Calculations with PBEsol in Quantum ESPRESSO 7.5 were used to determine the thickness of a film with (110) faces at which Rb2ICl (P4/mmm) attains a band gap of 3.583 eV, within 0.006 eV. Within this study, runs can be made at 5.8, 8.8, 11.7 and 14.6 Å and at no other setting.

Our initial setting of 14.6 Å gives 3.498 eV.

8.8 Å was tried next, because the first run, made at the end of the range of settings, gave a value that was too low and left candidates on one side only. It gave 3.602 eV.

Between 8.8 Å and 14.6 Å the result crosses the target. At 11.7 Å, the next run gives 3.586 eV.

This lies within the tolerance, and the search for 3.583 eV ended after three runs.